### The substitution energy of cadmium-doped crystals: locating a crystal with a wanted value

The question is which of 12 cadmium-doped crystals has a substitution energy of 1.17 eV, within 0.05 eV. It is answered by calculating the substitution energy of the candidates one by one, with MACE-MPA-0 in MACE 0.3.16.

Before the search is started, the known values of distance to the site's neighbours for the candidates are listed, taken from earlier calculations.

```
candidate	crystal structure	defect	mean distance to neighbours (Å)
SrLiSbS3	P2_1/c	Cd-doped, cell of 24 atoms	2.6700
Ga4In2Sb3P3	Pmm2	Cd-doped, cell of 24 atoms	2.7436
Li3TlTe3	Pm-3m	Cd-doped, cell of 28 atoms	2.9575
AlCuTeS	I2_12_12_1	Cd-doped, cell of 32 atoms	2.6788
Al2In3Sb4As	Cm	Cd-doped, cell of 30 atoms	2.8042
WSi2	I4/mmm	Cd-doped, cell of 48 atoms	2.7187
Rh	fcc	Cd-doped, cell of 27 atoms	2.7581
Na2BiSbO6	R3	Cd-doped, cell of 40 atoms	2.4268
Al3Ga4As7	R3m	Cd-doped, cell of 42 atoms	2.6443
MgZnTe2	P-4m2	Cd-doped, cell of 32 atoms	2.8674
Zn3N2	Ia-3	Cd-doped, cell of 40 atoms	2.3059
LiGaSe2	P-4m2	Cd-doped, cell of 32 atoms	2.6626
```

Among cadmium-doped crystals, a larger distance to the site's neighbours has mostly been found together with a lower substitution energy in earlier results. The search is guided by this rule.

To begin with, the substitution energy of Cd-doped Ga4In2Sb3P3 is calculated. It is 0.17 eV.

The value is too low. The next candidate is therefore Cd-doped Al3Ga4As7, whose distance to the site's neighbours of 2.6443 Å is smaller, and 1.17 eV is found for it.

The crystal that was sought has thus been found.